Sought: the isotropic strain that gives W (bcc) a volume per atom of 16.43 Å³, within 0.10 Å³. All runs were made with PBE in the unnamed code. No settings other than -3, -2.5, -2, -1.5, -1, -0.5, 0, +0.5, +1, +1.5, +2, +2.5 and +3 % were considered in the calculations.

The value obtained in the first run, at −2 %, is 15.19 Å³. The next run used −1.5 %, which gave 15.42 Å³. This setting was chosen on the side indicated by physics, since a stretched lattice has more volume per atom and the preceding value was too low. A straight line through the last two runs reaches the target at about +0.70 %. The nearest available setting is +0.5 %, which gives 16.38 Å³. The deviation from the target is within the tolerance. The search was therefore closed.